# A target density among crystals of four elements

Using GPAW 26.7.0 with PBEsol, we calculate the density of 11 crystals of four elements one at a time until one comes within 0.400 g/cm³ of 13.935 g/cm³. Each candidate's mean atomic mass is known in advance, as the following table shows.

```
candidate    structure  mean atomic mass (u)
Ta3AlCo6Ir2         Cm                 109.0
SrTaSi2Sn2        Amm2                  93.7
Si4GeSnC2          I-4                  41.0
NaLiY2Se4         C2/m                  65.5
HfVMoC2            R3m                  69.9
FeCoPt2B2         Fmm2                  87.8
ScTaGe2O8        I-4m2                  41.6
YTiAl2O6        P4/mmm                  28.7
Co2Pd2Si3Ge         Pm                  60.9
TaNbCu6Se8       P-42m                  80.4
Ca2ZrSnO6       P4/mmm                  38.6
```

For crystals of four elements, a higher mean atomic mass has mostly gone along with a higher density in earlier results. That trend guides which candidate to try.

We begin with TaNbCu6Se8, whose density comes out as 6.067 g/cm³.

That is too low, so we turn to a crystal with a higher mean atomic mass: Ta3AlCo6Ir2, whose mean atomic mass is 109.0 u. It gives 13.915 g/cm³.

That makes it the crystal the search was after, and it ends after two runs.